### Search over pressure for a target lattice parameter c of Li2NbAgO4 (P-6m2)

Which pressure gives Li2NbAgO4 (P-6m2) a lattice parameter c of 9.599 Å, within 0.040 Å? Runs with PBEsol in VASP settle it. The available settings are 0, 4, 8 and 12 GPa, and no others.

At 12 GPa, the first result is 8.730 Å. The current result is too low. Because pressure usually shortens the lattice parameters, the step goes to 8 GPa. It gives 8.902 Å. Right direction, too small a step. The next run is further on, at 0 GPa, and gives 9.585 Å. The result is close enough to 9.599 Å, and the search ends here.